Which strain along [001] under uniaxial stress gives SiO2 (I4_1/amd) a minimum direct gap of 6.60 eV, to a tolerance of 0.02 eV? Runs with PBEsol in Quantum ESPRESSO 7.5 settle the question. The available runs are limited to the settings -2, -1, 0, +1 and +2 %.

Starting at 0 %, one obtains 6.80 eV. Since the result is too high and its trend with the setting is not yet known, a further run follows at -1 %, with 6.91 eV. Drawing a straight line through the two latest results gives roughly +1.8 %. The run is made at +2 %, the nearest available, and returns 6.60 eV. The result meets the target within the tolerance, and the search stops here, after three runs.